This part records a search among 13 crystals that contain lithium for a band gap of 3.576 eV, within 0.100 eV. Each candidate was calculated on its own with LDA in GPAW 26.7.0. Before these calculations, the crystal structures were relaxed with HSE06. The table below gives the known mean atomic mass of every candidate.

| candidate | mean atomic mass (u) |
|---|---|
| LiInCd2Se4 (I-42m) | 82.8 |
| Ba2SrCaLi4Bi4 (C2/m) | 105.5 |
| Li3VTe4 (P-43m) | 72.8 |
| LiNbO3 (R3c) | 29.6 |
| Li2O (antifluorite) | 10.0 |
| BaSrLi2Bi2 (P-3m1) | 109.5 |
| LiTaO3 (R3c) | 47.2 |
| Li8ZrSnO8 (Amm2) | 21.9 |
| Li8SiSnO8 (Amm2) | 18.4 |
| Li2InBS4 (I-4) | 33.5 |
| Li2CO3 (P6_3/mcm) | 12.3 |
| Li8TiSnO8 (Amm2) | 19.4 |
| Li8SnPbO8 (Amm2) | 28.3 |

Earlier results show that, among crystals that contain lithium, a higher mean atomic mass mostly goes with a smaller band gap. This guided which candidate I tried next.

I started with Li3VTe4, whose band gap came out as 0.854 eV. To bring the value up, I turned to a crystal with a lower mean atomic mass. That was Li2O, at 10.0 u, which gave 4.867 eV. Following a straight line through the last two results leads to a mean atomic mass of about 30.2 u. I ran LiNbO3, the nearest remaining candidate at 29.6 u, and obtained 3.576 eV. With this result within the tolerance, the search is over after three runs, and this is the crystal I was after.